Finding the strain along [0001] under uniaxial stress that gives Si3N4 (P6_3/m) a target volume per atom

We looked for the strain along [0001] under uniaxial stress that brings the volume per atom of Si3N4 (P6_3/m) to 10.37 Å³ (tolerance 0.01 Å³), calculating with LDA in SIESTA 5.4.2. Calculations can only be run at the following settings: -1, 0, +1 and +2 %.

We started at 0 %, which gives 10.30 Å³. The value so far is too low. Since stretching a crystal usually gives it more volume, the next run uses +2 %, which gives 10.43 Å³.

The last two points, joined by a straight line, meet the target at about +1.1 %. We used +1 %, the nearest setting, which gives 10.37 Å³. This is close enough to 10.37 Å³, and the search ends after three runs.